Screening crystals of space group R-3m by c-axis phonon-limited resistivity at 300 K: a guide for beginners

The task is to pick out, from 10 crystals of space group R-3m, one that has a c-axis phonon-limited resistivity at 300 K of 45.63 μΩ cm within 3.00 μΩ cm. We calculate the c-axis phonon-limited resistivity at 300 K for a single candidate at a time with PBEsol, run in the unnamed plane-wave code. For each candidate we also know the Fermi velocity from previous calculations. These values are collected in the following table.

| candidate | mean Fermi velocity (×10⁵ m/s) |
|---|---|
| V2GaC | 3.235 |
| Sc2TeSe | 3.373 |
| CaSi2 | 4.099 |
| Hf2GaC | 6.103 |
| BaSi2 | 3.816 |
| SrSi2 | 4.444 |
| ZrTaGe2 | 4.515 |
| Sc2SeS | 4.240 |
| TiTaC2 | 6.818 |
| LaZrN2 | 7.358 |

A helpful pattern comes from earlier results for crystals of space group R-3m: when the Fermi velocity is higher, the c-axis phonon-limited resistivity at 300 K is mostly lower. We use this to decide where to look.

The first candidate is Sc2TeSe, and the calculation gives a c-axis phonon-limited resistivity at 300 K of 136.19 μΩ cm.

To bring the value down toward the target, we pick a crystal with a higher Fermi velocity, namely TiTaC2 with 6.818 ×10⁵ m/s. It yields 13.69 μΩ cm.

Estimate by straight line: Fermi velocity ≈ 5.920 ×10⁵ m/s. Next Hf2GaC (6.103 ×10⁵ m/s): 41.76 μΩ cm.

The result is too low. Following our rule, we turn to ZrTaGe2, which has a lower Fermi velocity of 4.515 ×10⁵ m/s, and obtain 45.85 μΩ cm.

So this is the crystal we were looking for, with a result close enough to 45.63 μΩ cm. The search took four runs.